In this exercise, the thickness of a film with (010) faces is varied until the electron affinity of Al2BAs3 (Imm2) lies within 0.004 eV of 4.181 eV. The electron affinity is calculated with optPBE-vdW in VASP 6.6.1. For this exercise, the available settings are limited to 5.7, 11.4, 17.1 and 22.8 Å.

We start at 17.1 Å and obtain 4.171 eV. The value is too low. One run alone does not tell the direction, so we try 22.8 Å next and get 4.144 eV.

The direction has to be reversed, so the next run is at 5.7 Å, which yields 4.619 eV. With the target between the values at 5.7 Å and 17.1 Å, a run at 11.4 Å, which lies between them, gives 4.182 eV. The target of 4.181 eV is now met within the tolerance, and the search is complete.